## Finding a crystal with a target elastic constant C11 among crystals that contain selenium

The task is to pick out, from 8 crystals that contain selenium, one that has an elastic constant C11 of 62.69 GPa within 2.00 GPa. We calculate the elastic constant C11 for a single candidate at a time with PBE+D3(BJ), run in VASP 6.6.1.

The table below lists the volume per atom of all candidates, taken from calculations done earlier.

| candidate | volume per atom (Å³) |
|---|---|
| SnSeS (P3m1) | 24.0 |
| Ga4Se3S (P3m1) | 23.7 |
| GaInTeSe (P-3m1) | 29.6 |
| In4TeSe2S (P3m1) | 29.9 |
| Bi2Te2Se (R-3m) | 31.7 |
| HfTeSe (P3m1) | 26.5 |
| HfPtSe3S (P3m1) | 22.0 |
| ZrHfSe3S (P3m1) | 23.6 |

For crystals that contain selenium, earlier results suggest that a larger volume per atom usually goes together with a lower elastic constant C11. This gives us a useful hint about which candidate to try next. A first calculation for Ga4Se3S gives 96.78 GPa. To bring the value down toward the target, we pick a crystal with a larger volume per atom, namely GaInTeSe with 29.6 Å³. It yields 63.41 GPa. That is close enough to 62.69 GPa, which makes this crystal the one we wanted. We needed two runs to find it.